Among 10 crystals of space group Pmma, one with a density of 9.913 g/cm³, within 0.200 g/cm³, is sought. Candidates are calculated one at a time with PBE in the unnamed code.

For all candidates the mean atomic mass is known beforehand:

```
candidate  mean atomic mass (u)
CoSi                      43.51
TiAl                      37.42
OsBr                     135.07
NaI                       74.95
CdSe                      95.69
KRe                      112.65
NaW                      103.42
Bi                       208.98
RbRe                     135.84
KBr                       59.50
```

Earlier results for crystals of space group Pmma show that those with a higher mean atomic mass mostly have a higher density. This guides the choice. First comes RbRe, which gives 6.774 g/cm³. The value is too low, so Bi is tried next for its higher mean atomic mass of 208.98 u. It gives 9.904 g/cm³. Being close enough to 9.913 g/cm³, this crystal ends the search.